Which of 9 crystals that contain palladium has a phonon-limited resistivity at 300 K of 27.2 μΩ cm, within 1.0 μΩ cm? Candidates are calculated one at a time with r2SCAN in the unnamed code.

The Drude plasma energy of each candidate is known from earlier calculations. The values are listed below.

| candidate | structure | Drude plasma energy (eV) |
|---|---|---|
| Cu3Pd | Cu3Au type | 7.2 |
| Cu4PdSn | F-43m | 6.1 |
| In4AuPd | P4/mmm | 7.6 |
| Ag3Pd | I4/mmm | 7.4 |
| AgPd | WC type | 6.4 |
| InAu2Pd | I-4m2 | 7.5 |
| Pd5Mo | P-62m | 3.1 |
| Au3Pd | Pmm2 | 6.8 |
| ScPd3 | Cu3Au type | 4.9 |

For crystals that contain palladium, earlier results link the Drude plasma energy to the phonon-limited resistivity at 300 K. Those with a higher Drude plasma energy mostly have a lower phonon-limited resistivity at 300 K. The search makes use of this trend. Starting with AgPd, the result is 3.5 μΩ cm. The value lies below the target. The next choice is ScPd3, with a lower Drude plasma energy of 4.9 eV. It gives 11.3 μΩ cm. Since the value is too low, Pd5Mo is taken next for its lower Drude plasma energy of 3.1 eV. The result is 46.7 μΩ cm. The search ended without a match after three runs. Based on the results so far and the search rule, the sought crystal should have a Drude plasma energy between 3.1 eV and 4.9 eV. None of the untried candidates falls in this range. The closest result was that of ScPd3, with 11.3 μΩ cm.